We seek the biaxial strain in the (001) plane at which ZrHfTiN3 (C2/m) has a density of 9.107 g/cm³, within 0.008 g/cm³. The answer comes from PBEsol calculations in VASP. The calculations can be done at -0.5, 0, +0.5 and +1 % only.

At 0 %, the first run yields 9.162 g/cm³.

The value so far is too high. It is known that stretching a crystal usually lowers its density. The next run therefore used +1 % and gave 9.048 g/cm³.

A linear estimate from the last two runs points to about +0.48 %. We run the closest setting, +0.5 %, and get 9.105 g/cm³.

This is within the tolerance, and the search ends.